Among 13 crystals of four elements, one is to be found whose effective electron mass equals 0.08 mₑ within a tolerance of 0.02 mₑ. The candidates are calculated one after another, with PBEsol in PySCF 2.15.1. All structures used here had been relaxed beforehand, with r2SCAN.

Earlier calculations give the minimum direct gap of the candidates, which is tabulated below.

| candidate | structure | minimum direct gap (eV) |
|---|---|---|
| CsCaIBr2 | P4/mmm | 4.24 |
| InB2PN2 | P3m1 | 0.34 |
| GaB2PN2 | P3m1 | 1.19 |
| ZnPbSeS | P3m1 | 1.06 |
| Al2BAsP2 | I-4m2 | 0.73 |
| BaTi2SnO6 | Amm2 | 1.97 |
| CsPbBrCl2 | P4/mmm | 1.46 |
| CsGeI2Br | P4/mmm | 0.40 |
| CsPbI2Br | P4/mmm | 1.19 |
| Ba2TlPCl2 | P-6m2 | 0.64 |
| Al2In2SbAs3 | Pm | 0.32 |
| Sr2HfPbO6 | Fm-3m | 2.61 |
| ZnCdSeS | P3m1 | 0.62 |

Among crystals of four elements, a larger minimum direct gap has mostly been found to go with a larger effective electron mass. The choice of candidates is guided accordingly. The first candidate is ZnPbSeS, and its effective electron mass is found to be 0.62 mₑ. Since the result exceeds the target, the next candidate should have a smaller minimum direct gap. Al2In2SbAs3 is chosen (0.32 eV), and 0.03 mₑ is obtained. A straight-line estimate gives a minimum direct gap of approximately 0.38 eV for the target. Of the candidates left, CsGeI2Br lies nearest, at 0.40 eV, and a value of 0.08 mₑ is found. The target of 0.08 mₑ is met by CsGeI2Br, for which 0.08 mₑ is obtained. In all, three runs were needed.